We look for the share of La replaced by Bi at which LaInO3 (Pnma) has a lattice parameter a of 6.019 Å, within 0.004 Å. The runs use PBEsol in VASP 6.6.1. The calculations are restricted to the settings 0, 25, 50, 75 and 100 %.

A first calculation at 100 % returns 6.030 Å.
The first run, made at the end of the available range, gave too high a value. This leaves the settings on one side only. Of these, 50 % is next, and it yields 6.003 Å.
A line through the last two points meets the target at about 80 %. The run at 75 %, the nearest setting, yields 6.011 Å.
No setting meets the tolerance. The target 6.019 Å lies between the results for 75 % and 100 %, which are neighbours, but neither result is close enough. The closest is 75 %, with 6.011 Å. A straight line between the two results reaches the target at about 86 %.